## Finding the strain along [0001] under uniaxial stress at which ErSc (WC type) reaches a target mean nearest-neighbour distance

Here the strain along [0001] under uniaxial stress is varied until the calculated mean nearest-neighbour distance of ErSc (WC type) lies within 0.003 Å of 3.304 Å. All runs use PBEsol in VASP. The available settings are -1.5, -0.75, 0, +0.75 and +1.5 %, and runs at any other setting are not possible.

At -1.5 %, the starting point, the result is 3.291 Å. The value obtained so far is too low. Because stretching a crystal usually moves its atoms apart, the search moves to -0.75 %, which gives 3.306 Å. Since the result falls inside the tolerance, the search is complete after two runs.